Among 12 films that contain selenium, one is sought whose electron affinity equals 1.85 eV within 0.09 eV. Each candidate is calculated in turn with PBEsol in VASP 6.6.1. Values of the band gap for the candidates are known from earlier calculations and are collected below.

```
candidate	crystal structure	film	band gap (eV)
KHgSe(001)	C2/m	7.2 Å	0.92
BeCd4Te3Se2(010)	Cm	6.5 Å	1.65
GePbSeS(100)	Pmn2_1	4.1 Å	1.11
RbLiSe(100)	P4/nmm	20.5 Å	2.16
GeSnTeSe(010)	Cm	8.4 Å	0.49
SnPb2Se3(11-20)	P-3m1	4.3 Å	1.24
Ge3TeSeS(11-20)	P3m1	4.0 Å	0.86
LaCuSeO(100)	P4/nmm	4.0 Å	1.13
Pb4Se3S(110)	P4/mmm	6.0 Å	1.23
MgZn4Se4S(11-20)	R3m	4.0 Å	2.51
Ag2SeO4(001)	Fddd	9.4 Å	0.59
HgSe(110)	zinc blende	8.7 Å	0.54
```

In earlier results for films that contain selenium, those with a larger band gap mostly had a smaller electron affinity. The search relies on this trend when choosing candidates. For the first candidate, SnPb2Se3(11-20), the calculated electron affinity is 3.38 eV. The result lies above the target, so the search turns to RbLiSe(100), whose band gap of 2.16 eV is larger. Its calculated value is 1.82 eV. This is close enough to the target of 1.85 eV, and the search among the crystals ends here.